Which of these 8 films that contain boron has a band gap of 0.187 eV, give or take 0.010 eV? We go through them one by one, computing the band gap with PBEsol in VASP 6.6.1. Earlier calculations provide the mean nearest-neighbour distance for all of the candidates, collected in this table:

```
candidate       crystal structure                    film  mean nearest-neighbour distance (Å)
BN(11-20)                wurtzite                   6.4 Å                                 1.49
B3PN2(11-20)                 P3m1                   4.1 Å                                 1.56
BPC2(110)                       –  11 Å, B at the surface                                 1.65
FeNiB(010)                   Ima2                  10.0 Å                                 2.04
Ga2Fe3B10(010)                  –  8 Å, Ga at the surface                                 1.83
ScB2(11-20)                P6/mmm                  10.9 Å                                 1.98
LaB6(111)                   Pm-3m                   4.8 Å                                 1.81
AlB3P2N2(010)                  Cm                   4.6 Å                                 1.65
```

What guides the choice is a trend in earlier results for films that contain boron: where the mean nearest-neighbour distance is larger, the band gap is mostly smaller.

1. The first calculation is for FeNiB(010), and the result is 0.000 eV.
2. We're below the target, so we pick ScB2(11-20), whose mean nearest-neighbour distance of 1.98 Å is smaller. That gives 0.000 eV.
3. Since that is too low, Ga2Fe3B10(010), with a smaller mean nearest-neighbour distance of 1.83 Å, is next. Result: 0.000 eV.
4. The value is too low. The next choice is therefore LaB6(111), which has a smaller mean nearest-neighbour distance of 1.81 Å, and its result is 0.180 eV.

So the search stops here, since this crystal is the one we were after, found after four runs.